The aim is to find, among 14 silicon-doped crystals, one with a substitution energy of 10.9 eV (tolerance 0.1 eV). Candidates are calculated one by one using r2SCAN in the unnamed code.

Values of change in volume per atom from earlier calculations are listed for every candidate below.

| candidate | crystal structure | defect | change in volume (%) |
|---|---|---|---|
| MnRhSb | half-Heusler | Si-doped, cell of 24 atoms | -2.04 |
| BaIn2O4 | P2_1/m | Si-doped, cell of 28 atoms | -1.85 |
| CdGeP2 | I-42d | Si-doped, cell of 32 atoms | 0.56 |
| SrTiO3 | I4/mcm | Si-doped, cell of 40 atoms | 5.56 |
| AlPt | P2_13 | Si-doped, cell of 32 atoms | -0.23 |
| AlP | NiAs type | Si-doped, cell of 48 atoms | 0.56 |
| Al3Ga4As7 | R3m | Si-doped, cell of 42 atoms | 0.03 |
| Th4AsP3 | Im-3m | Si-doped, cell of 32 atoms | -0.04 |
| GaIn2SbAs2 | P3m1 | Si-doped, cell of 36 atoms | 0.25 |
| Cu2GeO4 | I4_1/amd | Si-doped, cell of 28 atoms | -1.00 |
| ZrAs | P6_3/mmc | Si-doped, cell of 32 atoms | -0.14 |
| GaB2Sb2As | P3m1 | Si-doped, cell of 24 atoms | 4.03 |
| CrMoCN | P-6m2 | Si-doped, cell of 32 atoms | 3.26 |
| Al4Ga4As3P5 | Cm | Si-doped, cell of 32 atoms | 0.70 |

Earlier work on silicon-doped crystals suggests that their changes in volume per atom and substitution energies mostly rise together, a larger change in volume per atom going with a higher substitution energy. That guided the selection here. Si-doped CrMoCN is calculated first and gives 2.4 eV. As the result falls short of the target, the next candidate has a larger change in volume per atom. Si-doped SrTiO3 (5.56 %) yields 10.9 eV. As this is close enough to the target of 10.9 eV, no further crystals were examined.